Using PBE in Quantum ESPRESSO 7.5, I calculate the minimum direct gap of 14 crystals of space group Pmm2 that contain oxygen one by one until one comes to 4.29 eV, within 0.10 eV. Before starting, I list the formation energy of the candidates, which earlier calculations have already provided.

```
candidate   formation energy (eV/atom)
Sr2ScTaO6                        -3.14
BaSrHfPbO6                       -2.44
LiHf2AlO6                        -2.84
LiZr2AlO6                        -2.79
ScTaPb2O6                        -2.35
Sr2HfPbO6                        -2.47
Sr2ZrTiO6                        -3.19
CaZr2SnO6                        -2.81
KInSO                            -1.11
LiTi2AlO6                        -2.71
CaTi2PbO6                        -2.73
Zr3HfO8                          -3.42
RbLaSeO                          -1.99
RbYSeO                           -1.98
```

For crystals of space group Pmm2 that contain oxygen, a higher formation energy has mostly gone with a smaller minimum direct gap in earlier results, and this guides my choice.

The first candidate is LiZr2AlO6, and its minimum direct gap comes out as 2.47 eV.

Too low. The next candidate should have a lower formation energy, so I pick Zr3HfO8 (-3.42 eV/atom), which gives 4.23 eV.

So this crystal is the one I wanted, and I stop here.